It was to be determined at which biaxial strain in the (001) plane the density of WO3 (P2_1/c) comes to 7.094 g/cm³ within 0.008 g/cm³. Calculations were performed with GPAW at the PBEsol level. Calculations can be performed only at the following settings: -0.75, 0, +0.75 and +1.5 %.

The starting point was −0.75 %, for which 7.159 g/cm³ was found. So far the result is too high. It is known that stretching a crystal usually lowers its density. Accordingly, +0.75 % is chosen as the next setting, and 7.022 g/cm³ is obtained.

A straight line through the last two runs reaches the target at about −0.04 %. The nearest available setting, 0 %, was used next and gave 7.093 g/cm³. This lies within the tolerance, and the search is ended.

The following table lists every run in the sequence in which it was carried out.

```
strain (%)  density (g/cm³)
−0.75                 7.159
0.75                  7.022
0                     7.093
```